Crystals that contain palladium with a given basal-plane product of resistivity and mean free path

Target: a basal-plane product of resistivity and mean free path of 6.8 ×10⁻¹⁶ Ω m² (within 0.3 ×10⁻¹⁶ Ω m²) among 14 crystals that contain palladium. Candidates are calculated one at a time with PBEsol using VASP. Earlier calculations provide the Fermi velocity for all candidates, as shown here.

```
candidate	mean Fermi velocity (×10⁵ m/s)
AlCuPd2 (P4/mmm)	7.1
MnCoNiPd (P4mm)	2.5
FeCo2Pd (P-6m2)	2.4
Pd3Mo (I4/mmm)	3.8
CoPd (P4/mmm)	3.2
Cu2PdSn (P-6m2)	7.5
Cu2Pd (P-3m1)	7.2
Co3Pd (P-6m2)	3.0
Pd3Sn (I4/mmm)	8.0
NiPd (P-3m1)	2.1
Ti2Pd (I4/mmm)	4.2
AuPdSnSb (P3m1)	8.7
AuPdSiSb (P3m1)	8.3
Co2NiPd (P4/mmm)	2.8
```

In earlier results for crystals that contain palladium, those whose Fermi velocity is higher mostly have a larger basal-plane product of resistivity and mean free path. The selection follows this rule, restricted to crystals that contain palladium.

A first calculation for NiPd yields 5.3 ×10⁻¹⁶ Ω m². Below target, so a higher Fermi velocity is needed. Co3Pd, at 3.0 ×10⁵ m/s, gives 6.7 ×10⁻¹⁶ Ω m². The value lies within the tolerance, so this crystal is the answer to the search.